Adjustment of biaxial strain in the (0001) plane to reach a prescribed strain normal to the plane for Ga4TeSeS2 (P3m1)

At which biaxial strain in the (0001) plane does the strain normal to the plane of Ga4TeSeS2 (P3m1) come to -0.8 %, within 0.1 %? This is answered by PBE+D3(BJ) calculations carried out in GPAW. Runs are restricted to -1.6, -0.8, +0.8 and +1.6 %, and no other settings can be used.

At -0.8 %, a value of 0.5 % is obtained. It is known that a crystal that is stretched in a plane usually gets thinner across it. With the current value too high, +0.8 % was therefore chosen next, and -0.5 % was obtained. The linear estimate based on the last two runs is +1.28 %. Taking the nearest available setting, +1.6 %, yields -1.0 %. The target of -0.8 % is bracketed by the adjacent settings +0.8 % and +1.6 %, neither of which is close enough. The best available result is therefore -1.0 %, from +1.6 %. A straight line between the two results reaches -0.8 % at approximately +1.28 %.